The target is a minimum optical phonon frequency of 40.64 cm⁻¹, within 6.00 cm⁻¹, among 13 crystals that contain aluminium. Each candidate's minimum optical phonon frequency is calculated in turn with PBE in VASP 6.6.1.

Below is the bulk modulus of each candidate, taken from earlier calculations.

```
candidate,bulk modulus (GPa)
AlIn2As2N (I-4m2),70.85
Al4SbAs2P (P-42m),64.94
Al2O3 (C2/m),185.66
Al2CuAg (Imm2),100.42
AlGa2InO6 (R3),185.14
AlGa2N3 (P-3m1),223.67
Al2PN (Pmc2_1),121.94
ScAl2GaN4 (Pm),169.16
YAl2 (cubic Laves),79.97
ScAlAg2O4 (P-3m1),133.71
Al4BiSb3 (P-4m2),46.80
Al2O3 (R-3c),231.27
AlMo3 (P4/mmm),211.99
```

In earlier results for crystals that contain aluminium, the minimum optical phonon frequency was mostly higher where the bulk modulus was higher. I took this as the guide for the search.

I started with AlGa2InO6. Its minimum optical phonon frequency comes out as 142.48 cm⁻¹. The value is too high, so a lower bulk modulus is needed. Al2CuAg, at 100.42 GPa, gives 88.87 cm⁻¹. That is too high, so the next candidate has a lower bulk modulus: Al4BiSb3, at 46.80 GPa. It gives 43.09 cm⁻¹. This is the crystal in question. The search is finished after three runs.